**Finding the biaxial strain in the (0001) plane that gives MgCdSn2O6 (R3) a chosen band gap**

At which biaxial strain in the (0001) plane does the band gap of MgCdSn2O6 (R3) reach 1.720 eV within 0.020 eV? Determined by calculations with PBE in GPAW. Calculations can be run at -2, -1, 0, +1 and +2 % and at no other settings.

Starting at 0 %, the result is 1.618 eV.

The value is too low, and the direction is not yet known. A second run at -2 % gives 1.794 eV.

A straight line through the last two runs reaches the target at about -1.2 %. The nearest available setting, -1 %, gives 1.714 eV.

That matches 1.720 eV within tolerance, and the search stops here, after three runs.